The task is to find the biaxial strain in the (0001) plane at which the volume per atom of LaCo5 (P6/mmm) reaches 14.11 Å³, within 0.03 Å³. We answer this with PBEsol calculations in Quantum ESPRESSO. Calculations are limited to this set: -2, -1, 0, +1 and +2 %.

Our starting point is 0 %, with a result of 13.84 Å³.
A value that is too low has to be corrected, and because stretching a crystal usually gives it more volume, the correction means going to +1 %. That run gives 13.98 Å³.
A straight line through the last two runs reaches the target at about +1.9 %. The nearest setting available is +2 %, which gives 14.11 Å³.
That falls within the tolerance, so the search is finished.